# Tuning the elastic constant C13 of PdO (P4_2/mmc) by pressure

We seek the pressure that brings the elastic constant C13 of PdO (P4_2/mmc) to 209.2 GPa, within 4.0 GPa, using PBEsol calculations in Quantum ESPRESSO 7.5. Runs can be made only at 0, 5, 10 and 15 GPa.

First run, at 0 GPa: 182.0 GPa. The starting setting was at one end of the range, and it fell short. Hence only settings on the opposite side are left, and 5 GPa is tried next, giving 209.9 GPa. This is within the tolerance, and the search ends.